**Tuning the transverse strain of Sr2NbAlO6 (P4/mmm) by strain along [001] under uniaxial stress**

Goal: find the strain along [001] under uniaxial stress that brings the transverse strain of Sr2NbAlO6 (P4/mmm) to -0.19 % within 0.04 %, using SevenNet-l3i5+D3(BJ) calculations in SevenNet 0.13.0. Only the following settings can be run: -2, -1, +1 and +2 %.

My first setting was -2 %, which gives 0.44 %.

Status: the value is too high. From physics, a crystal that is stretched in one direction usually shrinks across it. I therefore ran -1 % next, which returned 0.23 %.

From the last two runs, a linear estimate points to about +1.0 %, so I chose +1 % as the nearest available setting. It gives -0.22 %.

That meets the target within tolerance. I ended the search after three runs.